Which of 14 crystals that contain iridium has a density of states near the Fermi level of 0.872 states/eV per atom, within 0.030 states/eV per atom? The density of states near the Fermi level is calculated with PBE in CP2K, one candidate at a time. For each candidate, the mean nearest-neighbour distance comes from earlier calculations. They are listed below.

```
candidate             mean nearest-neighbour distance (Å)
IrRu5 (R32)                                          2.67
CoNi2IrGe4 (Pm)                                      2.39
CuPtIrRu (P4mm)                                      2.66
Ni2IrSi6 (Immm)                                      2.36
IrWO6 (P4/mmm)                                       1.89
Ni2IrSi6 (I4/mmm)                                    2.38
Sr2IrS2O2 (I4/mmm)                                   2.38
Ti4Cu3Ir (P4/mmm)                                    2.67
IrRuSiGe (Pmn2_1)                                    2.48
Ti3Ir3Si2Ge (P-62m)                                  2.51
Ir2Sb (antifluorite)                                 2.65
TaCo2Ir (P4/mmm)                                     2.64
Ba2CaIrO6 (Fm-3m)                                    2.19
AlCuIr (Pmmm)                                        2.52
```

The choice of candidates draws on a trend seen in crystals that contain iridium. There, a larger mean nearest-neighbour distance mostly goes with a higher density of states near the Fermi level. First up is CoNi2IrGe4, with a result of 0.339 states/eV per atom. The result falls short. We turn to a crystal with a larger mean nearest-neighbour distance: IrRu5, at 2.67 Å. Its result is 0.863 states/eV per atom. This crystal matches 0.872 states/eV per atom closely enough. The search is over.